This section looks for a crystal among 16 point defects in crystals that contain boron whose maximum gap near the Fermi level is 3.042 eV, give or take 0.200 eV. Candidates are calculated one by one with PBE in the unnamed plane-wave code. The distance to the site's neighbours of every candidate is already known from earlier calculations. The table below collects these values.

| candidate | crystal structure | defect | mean distance to neighbours (Å) |
|---|---|---|---|
| AlBAs2 | P-4m2 | 6.25% Si | 2.428 |
| AlGaBAs3 | P3m1 | Si-doped, cell of 54 atoms | 2.378 |
| ScB3O6 | C2 | Mg-doped, cell of 40 atoms | 2.235 |
| BN | zinc blende | Si-doped, cell of 54 atoms | 1.700 |
| GaBO3 | R-3c | Zn-doped, cell of 40 atoms | 1.796 |
| B2PN | P-4m2 | 12.5% S | 1.917 |
| AlB2P3 | Cmc2_1 | Ge-doped, cell of 72 atoms | 2.385 |
| AlGa2B2N5 | Imm2 | C-doped, cell of 50 atoms | 1.618 |
| BSb | zinc blende | Si-doped, cell of 32 atoms | 2.540 |
| SrSnB2O6 | R-3 | Bi-doped, cell of 40 atoms | 2.258 |
| AlGaB4N6 | Cm | Pb-doped, cell of 72 atoms | 2.111 |
| Ba3BAsO3 | P6_3/mmc | 5.56% F | 1.500 |
| BAs | zinc blende | Si-doped, cell of 54 atoms | 2.291 |
| GaB5As6 | Cm | Se-doped, cell of 36 atoms | 2.156 |
| Al3BN4 | Cmc2_1 | Zn-doped, cell of 48 atoms | 1.989 |
| AlBP2 | P3m1 | Sc-doped, cell of 36 atoms | 2.425 |

The choice is guided by earlier results for point defects in crystals that contain boron: those whose distance to the site's neighbours is larger mostly have a maximum gap near the Fermi level that is smaller. Our first calculation, for Si-doped BN, yields 4.179 eV. The last result is too high, which points to a crystal with a larger distance to the site's neighbours. For B2PN with 12.5% S, with 1.917 Å, we get 0.540 eV. From a linear estimate based on the last two results, the target lies at a distance to the site's neighbours of about 1.768 Å. Among those left, Zn-doped GaBO3 is nearest (1.796 Å) and gives 3.016 eV. That settles it: this is the crystal the search set out to find.